Here we have 15 crystals of space group Imm2. We want one whose effective electron mass is 0.83 mₑ, give or take 0.05 mₑ. The runs use PBE in GPAW, one candidate at a time.

The band gap of every candidate is known from earlier calculations. Here they are.

| candidate | band gap (eV) |
|---|---|
| Li4NbBi2SbO12 | 0.4 |
| Zn2CdTe3 | 0.8 |
| ScPb2BiO6 | 1.5 |
| B3P2N | 0.7 |
| GaIn2AsP2 | 0.3 |
| MgZn6CdO8 | 0.9 |
| CaHfAl2O6 | 4.2 |
| Zr2HfGeO8 | 2.1 |
| AlGaInAs3 | 0.3 |
| BaHfAl2O6 | 3.8 |
| MgCd2Se2S | 1.2 |
| Al2Ga2InAs5 | 0.4 |
| KLaZr2O6 | 3.7 |
| SrHfAl2O6 | 4.0 |
| NaLiC2 | 3.5 |

Earlier results for crystals of space group Imm2 show a pattern. Those with a larger band gap mostly have a larger effective electron mass. We use this to choose the next candidate.

First we calculate B3P2N. Its effective electron mass is 0.40 mₑ. The value is below the target. Next comes Zr2HfGeO8, whose band gap is larger at 2.1 eV. The result is 0.64 mₑ. The straight line through the last two results reaches the target at a band gap of about 3.2 eV, and NaLiC2 (3.5 eV) is closest among those left. It gives 0.80 mₑ. With this crystal the search is complete.